We looked for a band gap of 5.420 eV, within 0.200 eV, among 12 crystals of space group C2/m. One candidate at a time was calculated with HSE06 in VASP. The calculations used structures that had previously been relaxed with PBEsol.

The following table lists the mean atomic mass, which is known for every candidate.

```
candidate,mean atomic mass (u)
Lu2Si2O7,47
NbCoO4,36
NaCo2AgO4,39
LiNbO3,30
Bi4BrNO4,99
Si3SnO8,28
Tl2PbSe3,142
Sc3Al2InN6,32
Sb2Te2Se,116
SnPb2TeS2,121
ZnGeO3,37
Li5TaO5,27
```

Among crystals of space group C2/m, a higher mean atomic mass mostly goes with a smaller band gap, according to earlier results. We use this to guide the search.

We started with ZnGeO3, which gave 3.202 eV. The last result fell short of the target. We therefore moved to a lower mean atomic mass and calculated Li5TaO5 (27 u), obtaining 5.326 eV. It is therefore the crystal that was looked for. The search required two runs.